# Biaxial strain in the (100) plane and the density of LiAuSb (P4/nmm)

At which biaxial strain in the (100) plane does the density of LiAuSb (P4/nmm) reach 8.068 g/cm³, within 0.010 g/cm³? Calculations with MACE-MPA-0 in MACE answer this. The calculations can be done at -3, -2, -1 and 0 % only.

The first run, at 0 %, gives 7.808 g/cm³. The value so far is too low. It is known that stretching a crystal usually lowers its density. The next run therefore used -2 % and gave 7.981 g/cm³.

The last two runs define a straight line. It meets the target near -3.0 %. The nearest setting we can use is -3 %, which gives 8.075 g/cm³. The value falls within the tolerance. The search took three runs in all.

The table below lists all runs in the order they were made.

| strain (%) | density (g/cm³) |
|---|---|
| 0 | 7.808 |
| -2 | 7.981 |
| -3 | 8.075 |